### Among gallium interstitials in crystals that contain arsenic: a crystal with a specified defect formation energy

This brief searches 15 gallium interstitials in crystals that contain arsenic for a defect formation energy of 1.909 eV within 0.060 eV. Candidates are calculated one by one with PET-OMat-S in UPET. The table sets out the maximum shift of a host atom of every candidate, as known from earlier calculations.

| candidate | crystal structure | defect | max. shift of a host atom (Å) |
|---|---|---|---|
| AlGa3In2As6 | C2 | Ga interstitial, cell of 37 atoms | 0.221 |
| Ga2SbAs | P3m1 | Ga interstitial, cell of 37 atoms | 0.140 |
| AlGa2AsP2 | P3m1 | Ga interstitial, cell of 25 atoms | 0.161 |
| Ga4As3P | R3m | Ga interstitial, cell of 33 atoms | 0.211 |
| Ga3Sb2As | P3m1 | Ga interstitial, cell of 25 atoms | 0.095 |
| AlGa3InAs5 | R3m | Ga interstitial, cell of 31 atoms | 0.121 |
| Al4GaAs5 | Imm2 | Ga interstitial, cell of 31 atoms | 0.147 |
| Ga3AlAs4 | R3m | Ga interstitial, cell of 33 atoms | 0.245 |
| AlGa2SbAs2 | Cm | Ga interstitial, cell of 37 atoms | 0.147 |
| GaAlAs2 | R3m | Ga interstitial, cell of 33 atoms | 0.229 |
| GaBAsP | P3m1 | Ga interstitial, cell of 37 atoms | 1.464 |
| AlGaIn2As4 | P-42m | Ga interstitial, cell of 33 atoms | 0.115 |
| Ga2BiAs | C222 | Ga interstitial, −1.5% biaxial strain in the (110) plane, cell of 33 atoms | 0.131 |
| Al4GaInAs6 | C222 | Ga interstitial, cell of 25 atoms | 2.422 |
| GaInAsN | P3m1 | Ga interstitial, cell of 37 atoms | 0.152 |

For gallium interstitials in crystals that contain arsenic, earlier data link a larger maximum shift of a host atom to a higher defect formation energy in most cases, and this steers the selection.

Starting with the Ga interstitial in AlGa3InAs5, the calculated defect formation energy is 2.050 eV.

Above target. Next is the Ga interstitial in Ga3Sb2As, whose maximum shift of a host atom is smaller, at 0.095 Å. It returns 1.358 eV.

Below target. Next is the Ga interstitial in AlGaIn2As4, whose maximum shift of a host atom is larger, at 0.115 Å. It returns 1.885 eV.

That matches the target of 1.909 eV within the tolerance, so this is the crystal looked for, found after three runs.